## Finding the biaxial strain in the (100) plane at which LiMgN (Pnma) has a desired minimum direct gap

Calculations with r2SCAN in Quantum ESPRESSO 7.5 were used to locate the biaxial strain in the (100) plane at which the minimum direct gap of LiMgN (Pnma) came to 2.703 eV, within 0.009 eV. The calculations were carried out on structures relaxed with PBEsol. Only the settings -4.5, -3, -1.5 and 0 % were available for the calculations.

The starting point was -3 %, with a result of 2.799 eV. With the value above the target and only one run available, the direction was unknown. A second run at -1.5 % gave 2.873 eV. A straight line through the last two runs reached the target at about -4.9 %. The nearest available setting, -4.5 %, gave 2.708 eV. The target of 2.703 eV was thus met within the tolerance, and no further runs were made.